The task: find the biaxial strain in the (0001) plane at which KLiTa2O6 (R3) has a strain normal to the plane of -0.24 %, to within 0.05 %. Each run is a PBEsol calculation in VASP. Keep in mind that runs can be done at -1.5, -0.75, +0.75 and +1.5 % and nowhere in between.

Start with +1.5 %: the result is -0.41 %.

The current value is too low. Since a crystal that is stretched in a plane usually gets thinner across it, we choose +0.75 %, and the result is -0.23 %.

This is within the tolerance, so the search stops here.

An interpolation between the runs puts exactly -0.24 % at about +0.792 %.